Finding the pressure at which In2Cu2TeS3 (C2) reaches a chosen mean nearest-neighbour distance

This part asks at which pressure the mean nearest-neighbour distance of In2Cu2TeS3 (C2) comes to 2.3796 Å, with a tolerance of 0.0030 Å. To answer this, calculations were run with HSE06 in VASP. It should be kept in mind that runs are possible only at 0, 1, 2, 3 and 4 GPa.

The first run, at 0 GPa, gives 2.4186 Å.

Because pressure usually brings the atoms closer together, and the value at this point is too high, it makes sense to move to 1 GPa. This run gave 2.4002 Å.

Drawing a straight line through the last two results puts the target at about 2.1 GPa. The closest available setting is 2 GPa, and there the value is 2.3885 Å.

A linear estimate from the last two runs gives about 2.8 GPa. The next run is therefore made at 3 GPa, the nearest available setting, and gives 2.3777 Å.

Since this lies within the tolerance, no further runs are needed.